### Which of the films with (110) faces has the ionisation energy we want

Out of 10 films with (110) faces, we look for one with an ionisation energy of 7.646 eV, within 0.100 eV, and compute the ionisation energy one candidate at a time with r2SCAN in the unnamed code. The table below collects the mean nearest-neighbour distance of each candidate, as earlier calculations give it.

| candidate | crystal structure | film | mean nearest-neighbour distance (Å) |
|---|---|---|---|
| InAgSe2(110) | I-42d | 6.4 Å | 2.56 |
| YPO4(110) | I4_1/amd | 9.7 Å | 1.67 |
| Cd2Ge2As3P(110) | – | 8 Å, P at the surface | 2.42 |
| VCoSi(110) | half-Heusler | 11.5 Å | 2.27 |
| Mg2SbN3(110) | Cmc2_1 | 10.2 Å | 1.98 |
| ZnCdO2(110) | P4/mmm | 11.5 Å | 2.18 |
| BaSrSi4(110) | C222_1 | 13.3 Å | 2.65 |
| YNiBi(110) | half-Heusler | 9.0 Å | 2.66 |
| AlWO4(110) | C2/m | 14.5 Å | 1.87 |
| TiPtGe(110) | half-Heusler | 4.2 Å | 2.46 |

Among films with (110) faces, a larger mean nearest-neighbour distance mostly goes with a lower ionisation energy, judging by earlier results. That guides our choice here.

We start with InAgSe2(110), and its ionisation energy comes out at 5.908 eV. That is too low, so we pick a crystal with a smaller mean nearest-neighbour distance: ZnCdO2(110), at 2.18 Å, which gives 4.587 eV. That goes against the rule of thumb: ZnCdO2(110) takes us away from the target. Clearly mean nearest-neighbour distance isn't the whole story, so we continue. Since we're below the target, we try YPO4(110), with its smaller mean nearest-neighbour distance of 1.67 Å. It gives 7.668 eV. This crystal fits 7.646 eV, and the search ends here after three runs.